## Strain along [0001] under uniaxial stress and the density of Ti3Al2W3C4 (P3m1)

For Ti3Al2W3C4 (P3m1), the question was at which strain along [0001] under uniaxial stress its density would equal 9.215 g/cm³, within 0.007 g/cm³. It was answered with PBEsol calculations run in VASP 6.6.1. Only -1.6, -0.8, 0, +0.8 and +1.6 % were available as settings for the runs.

The first run, at +0.8 %, gave 9.140 g/cm³.

The last value was too low. The next setting, −0.8 %, was taken from the side indicated by the fact that stretching a crystal usually lowers its density, and the run gave 9.212 g/cm³.

Since this lay within the tolerance, the search was complete.